# Selecting from films that contain gallium by minimum direct gap

Our target is a minimum direct gap of 2.06 eV, with a tolerance of 0.07 eV. The candidates are 8 films that contain gallium. We compute their minimum direct gaps one by one with r2SCAN in VASP 6.6.1.

We already know the mean nearest-neighbour distance for every candidate from earlier calculations. They are collected in the following table.

| candidate | crystal structure | film | mean nearest-neighbour distance (Å) |
|---|---|---|---|
| Al3Ga2Sb5(100) | Imm2 | 8.7 Å | 2.6517 |
| AlGaAsN(11-20) | R3m | 3.6 Å | 1.9636 |
| Ga3In2Sb5(100) | Imm2 | 6.7 Å | 2.6897 |
| GaInS3(100) | C2/m | 8.0 Å | 2.3558 |
| GaBP2(11-20) | R3m | 3.5 Å | 1.9751 |
| Al3Ga2P5(010) | Cm | 5.8 Å | 2.3325 |
| LiGaO2(010) | Pna2_1 | 9.6 Å | 1.8395 |
| Al2GaSbAs2(100) | I-4m2 | 4.2 Å | 2.4329 |

Earlier results for films that contain gallium show a trend. Those with a larger mean nearest-neighbour distance mostly have a smaller minimum direct gap. We use this to guide the choice.

Step 1: calculate LiGaO2(010). The result is 3.36 eV. That value is too high. A larger mean nearest-neighbour distance should help, so we try Al3Ga2P5(010) (2.3325 Å). The result is 0.92 eV. The result falls short of the target. The next candidate should have a smaller mean nearest-neighbour distance. We take AlGaAsN(11-20), whose mean nearest-neighbour distance is 1.9636 Å, and obtain 2.74 eV. Too high. Next comes GaBP2(11-20), with a larger mean nearest-neighbour distance of 1.9751 Å. It yields 1.84 eV. Step one is to fix the range. By the search rule and the results so far, the mean nearest-neighbour distance of the wanted crystal lies between 1.9636 Å and 1.9751 Å. Step two is to compare the untried candidates with this range. No candidate falls within it. The closest result stays with GaBP2(11-20), at 1.84 eV.